Solution: choosing the strain along [111] under uniaxial stress that gives MgO (rock salt) its wanted minimum direct gap

Problem: at which strain along [111] under uniaxial stress does the minimum direct gap of MgO (rock salt) reach 8.22 eV, within 0.01 eV? Calculations with DD-RSH-CAM in VASP answer this. The crystal structures were relaxed beforehand with another method, r2SCAN. Runs can be done only at 0, +0.75, +1.5 and +2.25 %.

A first calculation at +0.75 % yields 8.40 eV.

Too high so far. A second run at +1.5 %, needed to see the direction, gives 8.31 eV.

Next comes +2.25 %, the available setting nearest to +2.25 %, where a straight line through the last two runs reaches the target. It gives 8.22 eV.

Since this lies within the tolerance of the target value, no further runs are needed.